Dependence of the in-plane stress of ZrPdSn (half-Heusler) on biaxial strain in the (111) plane

This section determines, by PBEsol calculations in VASP 6.6.1, the biaxial strain in the (111) plane for which the in-plane stress of ZrPdSn (half-Heusler) is −1.684 GPa, within 0.400 GPa. No settings other than -1.5, -0.75, +0.75 and +1.5 % are accessible to calculation.

The first run, at +1.5 %, gives 3.475 GPa. At this stage the result was too high. It is known that more stretching needs more tensile stress. Accordingly, the search moved to +0.75 %, where the calculated value was 1.789 GPa.

The straight line through the two most recent points crosses the target at about −0.79 %. A run at −0.75 %, the nearest available setting, gives −1.862 GPa. This satisfies the tolerance. In total the search comprised three runs.